Target Young's modulus 142 GPa, tolerance 9 GPa, among 10 crystals of space group P3m1. Calculations one candidate at a time, SevenNet-l3i5 in SevenNet. Known volume per atom per candidate, taken from previous calculations:

| candidate | volume per atom (Å³) |
|---|---|
| Cd6TeSe2S3 | 29.00 |
| TaNbVN3 | 10.11 |
| Mg6TeS5 | 24.77 |
| HfTiC2 | 13.69 |
| MgCd2Hg3Se6 | 29.95 |
| YScGaN3 | 12.06 |
| GaAlN2 | 11.17 |
| CuAuSnBi | 22.83 |
| Cd4TeSe3 | 31.54 |
| La2HSeSF | 19.84 |

Guide for the search: in crystals of space group P3m1, earlier results pair a larger volume per atom mostly with a lower Young's modulus.

First run on Mg6TeS5: 49 GPa.

Being below the target, this result points to a crystal with a smaller volume per atom. La2HSeSF, whose volume per atom is 19.84 Å³, gives 96 GPa.

From a linear estimate the target lies at a volume per atom of about 15.01 Å³. HfTiC2, with 13.69 Å³, comes nearest of those left and gives 177 GPa.

Search ended without a match after three runs. From the results so far and the search rule, the wanted crystal should have a volume per atom between 13.69 Å³ and 19.84 Å³, but no untried candidate falls in that range. Closest result: HfTiC2, at 177 GPa.